We want to find the biaxial strain in the (11-20) plane at which LaLuAl2O6 (P-3m1) has a volume per atom of 12.796 Å³, within 0.010 Å³. The runs are done with PBE, using GPAW 26.7.0. It is worth stating the constraint explicitly: the only settings available for runs are 0, +0.75, +1.5 and +2.25 %.

At 0 %, the starting point, the result is 12.728 Å³.

The value so far is too low. Since stretching a crystal usually gives it more volume, the next setting should lie on the side this indicates, and so we take +1.5 %, which gives 12.875 Å³.

If we draw a straight line through the last two points, it meets the target near +0.69 %. We take +0.75 %, the closest setting we have, and obtain 12.799 Å³.

That meets the tolerance, and we can stop after three runs.